The target is an ionisation energy of 7.797 eV for ZnCl2 (single layer), with a tolerance of 0.010 eV. Runs with PBE+D3(BJ) in GPAW are made at different values of the biaxial strain in its plane until it is met. All calculations start from structures that had been relaxed with PBE. The accessible settings are limited to -2, -1, 0, +1 and +2 %.

The initial run is made at 0 % and gives 7.928 eV. The result lies above the target. A single run gives no direction, so the next run is at -2 %. This yields 7.799 eV. This result is within the tolerance. No further run is needed.